## Finding the pressure that gives Bi (R-3m) a target density

For Bi (R-3m), I need the pressure that brings the density to 9.903 g/cm³, within 0.070 g/cm³. The runs use PBE in VASP. Only 0, 1.5, 3, 4.5 and 6 GPa can be computed, so I stay with those.

First run, at 0 GPa: 9.419 g/cm³. So far the result is too low. I know that pressure raises the density. That points to 1.5 GPa, and there I got 9.863 g/cm³. That is within the tolerance, so I stop here.